**Crystals that contain zinc screened for a target band gap**

The question addressed here is which of 12 crystals that contain zinc reaches a band gap of 0.77 eV, with a tolerance of 0.06 eV. It is answered by calculating the band gap with PBE in SIESTA, candidate by candidate.

Previous calculations give the following values of the formation energy for the candidates.

```
candidate          formation energy (eV/atom)
MgZn2CdTe4 (Pm)                        -0.489
ZnCo3N (Pm-3m)                         -0.172
InGaZnO4 (Imma)                        -1.630
ZnCd2 (I4/mmm)                          0.081
Zn3SnO4 (P3m1)                         -1.413
Mg3ZnO4 (Imma)                         -2.412
Ca2ZnCdO4 (Cm)                         -2.103
ZnHg2Te2S (P3m1)                       -0.242
MgZnSn2O6 (Cm)                         -1.731
ZnIn2SiO6 (R-3)                        -1.762
ZnCuSe2 (R3m)                          -0.290
Zn2InPO2 (I4/mmm)                      -0.764
```

Among crystals that contain zinc, earlier results indicate that a higher formation energy mostly goes with a smaller band gap. The choice of candidates follows this trend.

1. The search begins with Ca2ZnCdO4, for which the calculated band gap is 1.61 eV.
2. Too high, so Zn3SnO4 is tried next, with a higher formation energy of -1.413 eV/atom. Its result is 0.25 eV.
3. The straight line defined by the last two results meets the target at a formation energy of approximately -1.677 eV/atom. The next calculation is therefore for InGaZnO4, whose formation energy of -1.630 eV/atom is the closest available, and it gives 1.47 eV.

After three runs, the search is closed without a result. The rule used to select candidates, taken together with the values already computed, places the required formation energy between -1.630 eV/atom and -1.413 eV/atom. No untried candidate lies in this range. Of the crystals examined, Zn3SnO4 came nearest, with 0.25 eV.